### ScInN2 (R3m): search over share of Sc replaced by Al for a target band gap

Aim of this series: the share of Sc replaced by Al giving ScInN2 (R3m) a band gap of 1.28 eV within 0.02 eV, found from runs with PBEsol in Quantum ESPRESSO. Settings available for the runs: 0, 33.3, 66.7 and 100 %. Nothing in between could be run.

A first calculation at 100 % gave 0.80 eV. The first run had used a setting at one end of the range, and its result was too low. Only settings on one side were left, so 66.7 % came next. It gave 1.11 eV. A linear estimate placed the target at about 48 %. The run was made at 33.3 % instead, as the nearest possible setting, and gave 1.23 eV. Right direction, too short a step. Continued to 0 %: 1.27 eV. This result was close enough to the target of 1.28 eV, within the tolerance, and the search was finished.